To find out which thickness of a film with (11-20) faces gives CoPdO2 (R-3m) a surface energy of 0.83 J/m², within 0.01 J/m², we carry out a series of MACE-MPA-0 calculations in MACE. Calculations are available only at the following settings: 4.3, 5.7, 7.2 and 8.6 Å.

The first run, at 7.2 Å, gives 0.91 J/m². Being above the target, this result calls for a second run to find the trend. At 8.6 Å we obtain 0.92 J/m². The result moved the wrong way, so the next run lies on the other side, at 5.7 Å, and gives 0.87 J/m². Since the last step helped but fell short, we take a further step to 4.3 Å, which gives 0.83 J/m². This is close enough to 0.83 J/m² to end the search, which took four runs in total.